The workflow varies the biaxial strain in the (0001) plane for BaCoO3 (P6_3/mmc). It stops when the calculated volume per atom is within 0.040 Å³ of 13.622 Å³. All runs use PET-OMat-S in UPET. Calculations are restricted to the settings -1, 0, +1 and +2 %.

The first run is at −1 %. It gives 13.383 Å³.

The value so far is too low. Since stretching a crystal usually gives it more volume, the next setting is taken from the side this points to. That setting is +1 %. It gives 13.864 Å³.

A linear estimate from the last two runs puts the target near 0.0 %. The closest setting that can be used is 0 %. It gives 13.623 Å³.

This meets the tolerance. The workflow ends the search.